**Looking through crystals that contain tin for a given electronic permittivity**

Which of 8 crystals that contain tin has an electronic permittivity of 8.847, within 0.200? To find out, the electronic permittivity is calculated with r2SCAN in the unnamed code for one candidate at a time. For each candidate, the minimum direct gap is already known from earlier calculations, and we list it below.

| candidate | minimum direct gap (eV) |
|---|---|
| MgSnAsP (I2_12_12_1) | 1.369 |
| SnF3 (Fm-3m) | 3.908 |
| HfPtSn (half-Heusler) | 2.181 |
| Sr2SnO4 (Cmce) | 3.760 |
| Zn4SiSnO8 (F-43m) | 2.097 |
| SnSiO4 (Cmmm) | 3.023 |
| SrLi2SnS4 (I-42m) | 2.980 |
| Rb2SnCl6 (Fm-3m) | 3.051 |

Among crystals that contain tin, a larger minimum direct gap mostly goes with a lower electronic permittivity, as earlier results show. This tells us which candidates to try first.

Starting with Rb2SnCl6, we obtain an electronic permittivity of 2.737. This is too low, so the next candidate should have a smaller minimum direct gap. We take Zn4SiSnO8, with a minimum direct gap of 2.097 eV, and obtain 4.087. Too low. Following the rule of thumb, we move to a smaller minimum direct gap and calculate MgSnAsP (1.369 eV), which gives 8.886. This is close enough to the target of 8.847, so this is the crystal we set out to find.